**Search among crystals that contain tellurium for a set effective hole mass**

Which of these 9 crystals that contain tellurium has an effective hole mass of 0.19 mₑ, within 0.02 mₑ? We calculate the effective hole mass one candidate at a time, using TASK in GPAW 26.7.0. Structures were not relaxed in these runs. They had been relaxed earlier with r2SCAN.

The candidates and their minimum direct gap, as found in earlier calculations, are as follows.

| candidate | minimum direct gap (eV) |
|---|---|
| Ge4Sn3Te6Se (Cm) | 0.6 |
| Ca3Te2Se (P-6m2) | 3.8 |
| Sc2GeTe2Se2 (I-4m2) | 1.3 |
| Li2Te (antifluorite) | 5.4 |
| Cd4TeSe2S (Cm) | 1.8 |
| Sc2TeS2 (Immm) | 1.9 |
| LiBiTe2 (R-3m) | 2.0 |
| InCu2BTe4 (I-4) | 1.4 |
| NaGa2CuTe4 (I-42m) | 0.6 |

The choice follows a trend seen in earlier results. For crystals that contain tellurium, those with a larger minimum direct gap mostly have a larger effective hole mass. Run 1 is Sc2TeS2. The effective hole mass comes out at 0.32 mₑ. Too high. We choose Sc2GeTe2Se2, with a smaller minimum direct gap of 1.3 eV. It gives 0.19 mₑ. This is the crystal that was looked for. The search ends after two runs.